**Search among crystals of space group Fm-3m for a crystal with a set formation energy**

It is to be found which of 13 crystals of space group Fm-3m reaches a formation energy of -1.6013 eV/atom to within 0.1000 eV/atom. For this, PBEsol calculations in VASP 6.6.1 are run on one candidate at a time.

Values of mean nearest-neighbour distance from earlier calculations are given below for each candidate.

| candidate | mean nearest-neighbour distance (Å) |
|---|---|
| K2AgPdF6 | 2.265 |
| K2TaAsO6 | 2.047 |
| La2TiCoO6 | 2.082 |
| Ba2InSbO6 | 2.195 |
| WPb3S6 | 2.607 |
| Zr3PbO4F6 | 2.179 |
| Rb2NbVO6 | 2.099 |
| Cs2AgPCl6 | 2.675 |
| Rb2NaYCl6 | 2.832 |
| In6Br3N | 2.748 |
| KNa2ScF6 | 2.272 |
| Ca6SiSnO2 | 2.557 |
| CaTi2SnO6 | 2.098 |

For crystals of space group Fm-3m, it is known from earlier results that a larger mean nearest-neighbour distance mostly goes with a higher formation energy. Candidates are chosen with this in mind.

A first calculation was made for KNa2ScF6, giving -3.0892 eV/atom. To bring the result up, a candidate with a larger mean nearest-neighbour distance is needed. The next calculation is for Cs2AgPCl6, with a mean nearest-neighbour distance of 2.675 Å, and gives -1.2017 eV/atom. According to a straight line through the last two results, a mean nearest-neighbour distance of about 2.590 Å is needed. The nearest remaining candidate, WPb3S6 (2.607 Å), gave -0.0750 eV/atom. With WPb3S6, the result moved in the wrong direction, contrary to the rule of thumb. The mean nearest-neighbour distance alone is evidently not decisive, and the search was carried on. Since the result was too high, Ca6SiSnO2 was chosen next for its smaller mean nearest-neighbour distance of 2.557 Å. A value of -1.6253 eV/atom was obtained. This crystal is therefore taken to be the one sought, and the search is concluded after four runs.